Question: at which share of Sb replaced by As does AlGa2InSb4 (Pm) reach a lattice parameter b of 4.40 Å, to within 0.02 Å? The answer comes from PBEsol calculations run in VASP. We only have calculations at 0, 25, 50, 75 and 100 %, so those are the settings to choose from.

The first run, at 75 %, gives 4.15 Å.

This is too low. A single run can't tell us which way to move, so the next run is at 50 %, giving 4.22 Å.

Right direction, too small a step. A run further along, at 25 %, comes out at 4.31 Å.

The direction was right, the distance not yet. The next run, at 0 %, gives 4.39 Å.

That counts as a match for the target, and the search ends here after four runs.